I tried to determine the biaxial strain in the (100) plane at which ZrHfO4 (Pc) reaches a mean nearest-neighbour distance of 2.0877 Å, allowing a deviation of 0.0007 Å. All runs were done with PBE in VASP. Runs were possible only at -1.5, -0.75, 0, +0.75 and +1.5 %, so I had to choose from these values.

My first run, at +1.5 %, gave 2.0927 Å.

Because stretching a crystal usually moves its atoms apart, and my value was too high, I tried +0.75 % next and obtained 2.0904 Å.

The straight line through the two most recent points meets the target at about −0.13 %, so I chose 0 % as the nearest possible setting. This gave 2.0875 Å.

That is close enough to the target of 2.0877 Å, and the search ended after three runs.